Goal: find the pressure at which the lattice parameter c of Li2NbOsS6 (R-3) equals 15.729 Å to within 0.020 Å. Method: PBEsol calculations in GPAW. Only the following settings can be used in a run: 0, 2, 4, 6 and 8 GPa.

At 0 GPa, the first run gives 15.837 Å. The next run uses 4 GPa and gives 15.640 Å. This choice follows from two facts: the value so far is too high, and pressure usually shortens the lattice parameters.

The linear estimate from the last two runs is about 2.2 GPa. At 2 GPa, the nearest available setting, the result is 15.730 Å. No further runs are needed, because this value is within the tolerance. In total, the search took three runs.